# Tuning of SiGeSn2O8 (Cmm2) toward a target volume per atom by means of the biaxial strain in the (001) plane

Runs at different values of the biaxial strain in the (001) plane were performed with AM05 in SIESTA in order to bring the volume per atom of SiGeSn2O8 (Cmm2) to 10.91 Å³, within 0.02 Å³. Runs are possible at -1, 0, +1 and +2 % only, and no other settings were considered.

The search is started at 0 %, which yields 10.60 Å³.

The last value was found to be too low. This points to the side of +2 %, because stretching a crystal usually gives it more volume, and a value of 10.90 Å³ was obtained with that setting. The target value, 10.91 Å³, is thus reached within the tolerance, and the search was stopped.